The pressure at which the minimum direct gap of PbF2 (fluorite) reaches 4.389 eV, within 0.005 eV, is determined from PBEsol calculations performed with Quantum ESPRESSO. The search was confined to the discrete settings 0, 5, 10, 15 and 20 GPa.

At 10 GPa, a value of 4.416 eV is obtained. Since the value is too high and its dependence on the setting is not yet known, a run at 0 GPa is added, giving 4.459 eV. From a straight line through the two most recent results, the target is expected at about 16.3 GPa. At 15 GPa, the nearest available setting, 4.390 eV is obtained. The result falls within the tolerance, and the search was terminated at this point.